The question addressed was which of 11 sheets that contain sulfur would have an ionisation energy of 5.853 eV with a tolerance of 0.040 eV. Calculations with PBE+D3 in CP2K were performed on one candidate at a time.

For each candidate, the band gap obtained in earlier calculations is listed in the table that follows.

| candidate | form | band gap (eV) |
|---|---|---|
| Bi2S3 | single layer | 1.1 |
| Bi2Se2S | 2 layers | 0.5 |
| SnS2 | 3 layers | 1.3 |
| Bi2S2O | 2 layers | 0.7 |
| Sb2S3 | 3 layers | 0.5 |
| Sb4Se5S | single layer | 1.0 |
| In2SeS | 2 layers | 1.1 |
| Al2SeS | single layer | 2.0 |
| InBi2SbS6 | single layer | 1.4 |
| SnSeS | single layer | 0.9 |
| BiSbS3 | single layer | 0.7 |

Earlier results for sheets that contain sulfur showed that those with a larger band gap mostly had a higher ionisation energy, and this guided the choice of candidates.

Bi2S3 was calculated first, and its ionisation energy was found to be 6.670 eV.

The value lay above the target, so the search moved to a smaller band gap. For Bi2Se2S, with 0.5 eV, the calculation gave 5.863 eV.

This result identified the crystal that had been sought, after two runs.